The aim is to locate the pressure for which YRh (CsCl type) has a maximum zone-centre phonon frequency without LO shift of 148.50 cm⁻¹, accurate to 1.00 cm⁻¹, and VASP 6.6.1 calculations at the r2SCAN level serve this purpose. Calculations are available only at 0, 2, 4 and 8 GPa, so the answer has to be drawn from these settings.

The search begins at 8 GPa, where the result is 164.92 cm⁻¹. A value that is too high at the very end of the range leaves only the settings on one side to be tried, and the search accordingly moved to 4 GPa, where the result was 156.24 cm⁻¹. On a linear estimate the target lies at about 0.4 GPa, and at 0 GPa, the nearest setting available, one obtains 146.36 cm⁻¹. The target lies between the results at 0 GPa and 4 GPa, so the next run is made at 2 GPa, in between, and gives 151.47 cm⁻¹. The search thus closed without success. Between the adjacent settings 0 GPa and 2 GPa the result passes through the target of 148.50 cm⁻¹, yet neither of them lies within the tolerance. The nearer is 0 GPa, which gives 146.36 cm⁻¹, and linear interpolation between the two results points to a setting of about 0.8 GPa.